Out of 13 crystals that contain gallium, we want one whose minimum direct gap comes to 1.756 eV, with a tolerance of 0.090 eV. The minimum direct gap is computed with PBE in CP2K, one candidate after another. Earlier calculations give the mean nearest-neighbour distance for each of the candidates, as listed below.

```
candidate,structure,mean nearest-neighbour distance (Å)
YGaN2,Cm,2.0409
YGaO3,C2/m,2.0269
GaPb3PO7,P6_3mc,1.8553
AlGa2N3,I-4m2,1.9421
GaAuGeSe4,I-4,2.4697
Ga5InAs4P2,Pm,2.4559
Sc3GaN4,C2/m,2.2089
Sc2GaN3,Immm,2.1950
GaAlSb2,R3m,2.6988
Ga2In2AsP3,Cm,2.4557
YAlGa2N4,P-42m,1.9938
AlGa3AsP3,Cm,2.4006
Al5GaAsP5,Cm,2.3921
```

We can use a trend from earlier results here. For crystals that contain gallium, those with a larger mean nearest-neighbour distance mostly have a smaller minimum direct gap. Our first candidate, GaPb3PO7, gives a minimum direct gap of 2.487 eV. That is too high, so we move to a crystal with a larger mean nearest-neighbour distance: YGaN2, at 2.0409 Å. It gives 1.856 eV. Since the result is too high, the next candidate should have a larger mean nearest-neighbour distance. We take Sc2GaN3 (2.1950 Å) and get 1.722 eV. That matches the target within the tolerance, and the search ends with this crystal.